Among 10 crystals of space group P31m, one with a band gap of 0.803 eV, within 0.200 eV, is sought. Candidates are calculated one at a time with LDA in CP2K. The structures used here are those relaxed with r2SCAN.

Each candidate's mean atomic mass is known beforehand and listed below.

| candidate | mean atomic mass (u) |
|---|---|
| Si3Ge6SnPb2 | 87.8 |
| Al5GaN6 | 24.1 |
| YIn5N6 | 62.3 |
| Ga3B2SbAs3N3 | 51.6 |
| AlIn5N6 | 57.1 |
| ScIn5N6 | 58.6 |
| Al2GaB3N6 | 20.0 |
| Al6As5N | 45.9 |
| Al6AsN5 | 25.6 |
| In5BN6 | 55.7 |

The choice is guided by earlier results for crystals of space group P31m: where the mean atomic mass is higher, the band gap is mostly smaller.

The search starts with In5BN6, whose band gap comes out as 0.157 eV. Since the value is too low, the search moves to a lower mean atomic mass: Ga3B2SbAs3N3 (51.6 u), giving 0.000 eV. Ga3B2SbAs3N3 moved the result away from the target, so the mean atomic mass is not the only factor. The search continues. To bring the value up, Al6As5N with a lower mean atomic mass (45.9 u) is calculated next: 0.724 eV. With the result inside the tolerance of the target, this crystal is the one sought. The search took three runs.